## A screen of crystals that contain aluminium by Debye temperature

Among 9 crystals that contain aluminium, one was sought with a Debye temperature of 251.8 K, within 20.0 K. The PET-OMat-S calculations, run in UPET, took one candidate at a time. The mean atomic mass was already known for every candidate, as the table below lists.

```
candidate    structure  mean atomic mass (u)
Al2Co4SiGe3         Cm                 53.57
AlFe3C           Pm-3m                 41.31
Ti2NbAl3Co2       Pmm2                 48.43
Al2NiPt         Pmn2_1                 76.93
AlNi2Sb           Pmm2                 66.53
AlAg         NiAs type                 67.43
Ti2CrAl12Mo     P4/mmm                 35.47
Ti2AlRu        Heusler                 55.95
Sc2Al3InN6        C2/m                 30.81
```

Among crystals that contain aluminium, a higher mean atomic mass had mostly gone together with a lower Debye temperature in earlier results. The search made use of this. First came Sc2Al3InN6, and its Debye temperature turned out to be 696.8 K. The value was too high, pointing to a higher mean atomic mass. The next candidate, AlAg with 67.43 u, gave 265.2 K. With that result, the search had found its crystal after two runs.